This search looks among 11 films that contain sulfur for an ionisation energy of 6.4 eV within 0.1 eV. Candidates are taken one by one, and each is calculated with PBE in GPAW. Earlier calculations provide the mean nearest-neighbour distance of all candidates, listed here.

| candidate | crystal structure | film | mean nearest-neighbour distance (Å) |
|---|---|---|---|
| In2S3(0001) | R-3c | 6.0 Å | 2.472 |
| MgPbSeS(11-20) | R3m | 8.1 Å | 2.556 |
| ZnCd2S3(100) | I-4m2 | 4.1 Å | 2.377 |
| Li3PS4(100) | I-42m | 5.6 Å | 2.158 |
| LiPS3(110) | C2/m | 16.9 Å | 2.135 |
| Zn3Se2S(110) | – | 12 Å, S at the surface | 2.390 |
| GaCuSeS(11-20) | P3m1 | 7.9 Å | 2.346 |
| Na3AsS4(001) | P-42_1c | 14.4 Å | 2.457 |
| Ge5S2O8(001) | – | 9 Å, S at the surface | 1.817 |
| PbS(001) | rock salt | 9.0 Å | 2.896 |
| In2TeS(100) | Pmn2_1 | 6.4 Å | 2.633 |

Among films that contain sulfur, a larger mean nearest-neighbour distance has mostly gone with a lower ionisation energy in earlier results. This guides which candidate to try next.

First, GaCuSeS(11-20) is calculated, with a result of 5.0 eV. Because the last result is too low, the next choice is Ge5S2O8(001), a crystal with a smaller mean nearest-neighbour distance (1.817 Å). It gives 6.9 eV. This is too high, so we move to a crystal with a larger mean nearest-neighbour distance: LiPS3(110), with 2.135 Å. It gives 6.4 eV. This matches the target of 6.4 eV within the tolerance, so this crystal is the one we were looking for, found after three runs.